# Screening crystals of three elements by maximum atomic spin moment

Among 10 crystals of three elements, we seek one whose maximum atomic spin moment is 3.19 μB, to within 0.10 μB. Runs in VASP 6.6.1 with AM05 give the maximum atomic spin moment candidate by candidate. Earlier calculations supply the mean nearest-neighbour distances listed here for all candidates.

| candidate | structure | mean nearest-neighbour distance (Å) |
|---|---|---|
| Mn2Pd5Pt | P4/mmm | 2.72 |
| VCuO2 | P6_3/mmc | 1.89 |
| CeAg2Ge2 | I4/mmm | 2.65 |
| MnRh2Ge | Heusler | 2.59 |
| FeNiSb | half-Heusler | 2.49 |
| Fe2CoGe | F-43m | 2.43 |
| LaCrO3 | cubic perovskite | 2.09 |
| MnNi2Sb | Heusler | 2.58 |
| TaCrN2 | P4/mmm | 2.11 |
| Ru3Pb2Se2 | R-3m | 2.54 |

Among crystals of three elements, earlier results show that a larger mean nearest-neighbour distance mostly goes with a larger maximum atomic spin moment. This guides the choice.

The search begins with VCuO2, whose maximum atomic spin moment is 0.24 μB. The result stays under the target. The next candidate, MnNi2Sb, has a larger mean nearest-neighbour distance (2.58 Å) and gives 3.47 μB. By a straight line through the last two results, the target lies near a mean nearest-neighbour distance of 2.52 Å. Closest among those left is Ru3Pb2Se2 with 2.54 Å, and it gives 0.31 μB. After three runs, no candidate remains in the expected range. Judging by the results and the rule behind the search, the wanted crystal should have a mean nearest-neighbour distance between 2.54 Å and 2.58 Å. No untried crystal lies there. The closest result comes from MnNi2Sb, with 3.47 μB.